Setting the uniaxial stress of SiGeSn (P3m1) by varying the strain along [0001] under uniaxial stress

The uniaxial stress of SiGeSn (P3m1) depends on the strain along [0001] under uniaxial stress. Runs with GFN1-xTB in tblite 0.8.0 are used to find where it comes to 1.22 GPa, within 0.20 GPa. Runs can only be done at -2.4, -1.2, +1.2 and +2.4 %. Nothing in between is available.

The first run, at −2.4 %, gives −2.09 GPa. The value so far is too low. Since more stretching needs more tensile stress, the next run moves to +1.2 %, which gives 1.09 GPa. The target of 1.22 GPa is met within the tolerance, and the search finishes after two runs.